## Crystals that contain oxygen: search for a set minimum direct gap

The aim was to find which of 13 crystals that contain oxygen had a minimum direct gap of 3.535 eV, within 0.200 eV. The minimum direct gap was calculated with PBE+D3 in CP2K 2026.2, one candidate at a time. Structural relaxation had been carried out earlier with a different method, PBEsol. The table below gave the known mean atomic mass of each candidate.

```
candidate          mean atomic mass (u)
Bi4PIO4 (C2/m)                   105.78
Na2Li2SeO (R3m)                   25.81
Na4TeO5 (P-1)                     29.96
RbAlO2 (Fd-3m)                    36.11
LiAlO2 (P4_12_12)                 16.48
Zn3CdO4 (Cm)                      46.57
Si2GeO6 (C2)                      24.98
SnPbOF2 (Pmmn)                    75.98
CdSO4 (Pmn2_1)                    34.74
Al2O3 (R-3c)                      20.39
Li2GeO3 (Cmc2_1)                  22.42
Li8PbO6 (R-3)                     23.91
SnO2 (rutile)                     50.24
```

The choice of candidates followed earlier results for crystals that contain oxygen, in which a higher mean atomic mass mostly came with a smaller minimum direct gap. The search started with Al2O3, for which the result was 5.988 eV. A result that high called for a higher mean atomic mass. The next candidate, SnO2, with a mean atomic mass of 50.24 u, gave 0.913 eV. A straight line through the last two results put the target at a mean atomic mass of about 34.82 u. Of the remaining candidates, CdSO4 (34.74 u) came nearest and gave 3.605 eV. With this result, the crystal that had been sought was found after three runs.